It is to be found which of 11 crystals of space group P-4m2 reaches a volume per atom of 27.8 Å³ to within 0.7 Å³. For this, PBE calculations in VASP 6.6.1 are run on one candidate at a time. The table below lists the known mean atomic mass of each candidate.

```
candidate  mean atomic mass (u)
MgCd3Te4                    109
Mg2ZnO3                      27
GaBBi2                      125
LiTlSe2                      92
Sc2H3F3                      19
Ga4SbAs3                     78
CaCuH2                       26
Na3AlO3                      21
W2C3                         81
Si2GeN                       36
Be3Te2Se                     60
```

Among crystals of space group P-4m2, a higher mean atomic mass has mostly been found together with a larger volume per atom in earlier results. The choice of the next candidate is guided by this.

A first calculation was made for MgCd3Te4, giving 35.9 Å³.

Since the result was too high, Ga4SbAs3 was chosen next for its lower mean atomic mass of 78 u. A value of 25.3 Å³ was obtained.

From a straight line through the last two points, the target is expected at a mean atomic mass of about 85 u. The run was made for W2C3, whose mean atomic mass of 81 u is closest, giving 10.4 Å³.

Contrary to the rule of thumb, W2C3 gave a value further from the target, which shows that the mean atomic mass does not decide the matter alone. The search was then continued. To bring the result up, a candidate with a higher mean atomic mass is needed. The next calculation is for LiTlSe2, with a mean atomic mass of 92 u, and gives 28.0 Å³.

Since this crystal meets the target, it is taken as the result of the search, which required four runs.